The question was at which strain along [1-100] under uniaxial stress the density of W2TeS3 (P3m1) would reach 8.667 g/cm³, within 0.006 g/cm³, and we answered it with SevenNet-l3i5+D3(BJ) calculations in SevenNet 0.13.0. Only the settings -3.6, -2.4, -1.2 and 0 % are admissible for the calculations.

Our first try was at 0 %, which came out at 8.588 g/cm³.

Since stretching a crystal usually lowers its density, and our value was too low, we went to −2.4 % next. It came out at 8.663 g/cm³. That fell inside the tolerance, and we were done after two runs.